## Identifying a crystal with a prescribed elastic constant C12 among crystals of space group R3m

The goal was to identify which of 11 crystals of space group R3m has an elastic constant C12 of 21.6 GPa to within 3.0 GPa. For this purpose, the elastic constant C12 was calculated with SevenNet-0+D3(BJ) in SevenNet 0.13.0, one candidate after another.

Values of the volume per atom for all candidates are available from earlier calculations and are listed below.

| candidate | volume per atom (Å³) |
|---|---|
| BiSb3Te3Se3 | 29.332 |
| NbSbN2Cl2 | 17.882 |
| Y2ScInN4 | 13.157 |
| Mg2Zn3Cd2S7 | 21.818 |
| Sb2Te2S | 28.852 |
| InS | 26.024 |
| NaBiAsBr | 27.860 |
| GaIn4P5 | 24.412 |
| Al4GaSb2P3 | 23.212 |
| Al2SeS | 22.745 |
| MgZn6O7 | 12.122 |

Earlier results for crystals of space group R3m link a larger volume per atom to a lower elastic constant C12 in most cases, and this tendency served as a guide in choosing among them. The initial calculation, for MgZn6O7, gives 107.7 GPa. As the value lies above the target, the search continued with NaBiAsBr, which has a larger volume per atom of 27.860 Å³ and gives 20.9 GPa. This result, 20.9 GPa for NaBiAsBr, meets the target of 21.6 GPa after two runs.